**Finding a target Young's modulus among crystals of space group P-4m2 that contain selenium**

The goal is a Young's modulus of 67.2 GPa, within 1.0 GPa. The candidates are 10 crystals of space group P-4m2 that contain selenium. We calculate them one after the other with SevenNet-l3i5, using SevenNet.

We already know the mean nearest-neighbour distance of every candidate from earlier calculations:

| candidate | mean nearest-neighbour distance (Å) |
|---|---|
| Zn2SeS | 2.402 |
| Al3AgAs2Se2 | 2.490 |
| Zn4TeSeS2 | 2.439 |
| Sc3AgAs2Se2 | 2.634 |
| Zn2TeSe | 2.556 |
| Li2VSe2 | 2.550 |
| MnBeSe2 | 2.359 |
| LiInSe2 | 2.585 |
| In3AgAs2Se2 | 2.670 |
| Cd2TeSe | 2.749 |

Which candidate comes next? For crystals of space group P-4m2 that contain selenium, earlier results help. A larger mean nearest-neighbour distance there mostly means a lower Young's modulus.

First we calculate Cd2TeSe. Its Young's modulus is 33.4 GPa. The result is too low. Next comes a crystal with a smaller mean nearest-neighbour distance. We take Al3AgAs2Se2 (2.490 Å) and get 41.5 GPa. This falls short. We try MnBeSe2, with a smaller mean nearest-neighbour distance of 2.359 Å. It gives 67.1 GPa. This value is close enough to 67.2 GPa. We have found our crystal.